**Minimum direct gap of Li2TaNbO6 (R-3) as a function of pressure**

Task: find the pressure at which Li2TaNbO6 (R-3) has a minimum direct gap of 3.057 eV (tolerance 0.005 eV). Method: PBEsol, in VASP. Runs can be made only at 0, 2, 4, 6 and 8 GPa.

Run 1 (0 GPa): 2.972 eV. Since the first run already sat at an end of the range and came out too low, every remaining candidate lies on one side of it. Next: 2 GPa. Result: 2.997 eV. By a straight line through the last two points, the target lies at about 6.8 GPa. Next run at 6 GPa, the nearest possible setting, gives 3.047 eV. Continuing in the same direction, to 8 GPa: 3.071 eV. The target 3.057 eV falls between the results for 6 GPa and 8 GPa, which are adjacent settings. Both miss the tolerance. Closest: 6 GPa, at 3.047 eV. A straight line between the two results crosses the target near 6.8 GPa.